Using PySCF and HSE06, the minimum direct gap of 8 crystals of two elements is calculated one candidate at a time until a value of 2.500 eV within 0.200 eV is found. The geometries used here were obtained from an earlier relaxation with PBE. The mean atomic mass is already known for each candidate and is listed below.

| candidate | structure | mean atomic mass (u) |
|---|---|---|
| LiCl | rock salt | 21 |
| LiBr | rock salt | 43 |
| TlCl | rock salt | 120 |
| LiF | rock salt | 13 |
| Li2Se | antifluorite | 31 |
| LiI | rock salt | 67 |
| CdS | rock salt | 72 |
| SrO | rock salt | 52 |

A trend is known from earlier results for crystals of two elements: a higher mean atomic mass mostly goes with a smaller minimum direct gap. It is applied here to guide the choice.

The search starts with LiF, which gives 11.014 eV. With the result too high, CdS is calculated next, as its mean atomic mass of 72 u is higher. The value obtained is 2.421 eV. This crystal is therefore the one sought, and the search ends after two runs.